### Adjusting strain along [001] under uniaxial stress to reach a set transverse strain for Ge2Se3S (C2)

This report covers a search for the strain along [001] under uniaxial stress that gives Ge2Se3S (C2) a transverse strain of -0.273 % within 0.030 %, based on PET-MAD-S 1.6 calculations in UPET 0.3.1. Runs can only be made at the following settings: -1.6, -0.8, +0.8 and +1.6 %.

The initial calculation is made at +0.8 % and returns -0.130 %.

Status: the value is too high. It is known that a crystal that is stretched in one direction usually shrinks across it. Setting +1.6 % lies on the side this indicates, and its result is -0.278 %.

This is within tolerance of the target, and the search ends.